The question is at what biaxial strain in the (001) plane the volume per atom of GaAlSb2 (C2/m) reaches 22.49 Å³, to within 0.04 Å³. It is answered by calculations with PET-OMAD-S in UPET 0.3.1. We can run at -2, -1, 0, +1 and +2 % and at no other settings.

A first calculation at 0 % comes out at 22.67 Å³. Current result too high. Physically, stretching a crystal usually gives it more volume. That points towards -2 %, which returns 22.33 Å³. The last two runs, joined by a straight line, point to roughly -1.1 %. Running at -1 %, the nearest available, gives 22.48 Å³. With 22.48 Å³ at -1 %, the target of 22.49 Å³ is met, and the search ends after three runs.

Summary of the runs, in chronological order:

```
strain (%)	volume per atom (Å³)
0	22.67
-2	22.33
-1	22.48
```